## Search over pressure for a target lattice parameter c of Ca5Ga2As6 (Pbam)

To find the pressure giving Ca5Ga2As6 (Pbam) a lattice parameter c of 4.118 Å (tolerance 0.002 Å), a series of PBEsol calculations was run in GPAW 26.7.0. Settings other than 0, 0.5, 1 and 2 GPa cannot be run.

At 0 GPa, the calculated value is 4.138 Å. So far the value is too high. It is known that pressure usually shortens the lattice parameters. The next setting is therefore 1 GPa, which gives 4.118 Å. The deviation from the target is within the tolerance, which ends the search.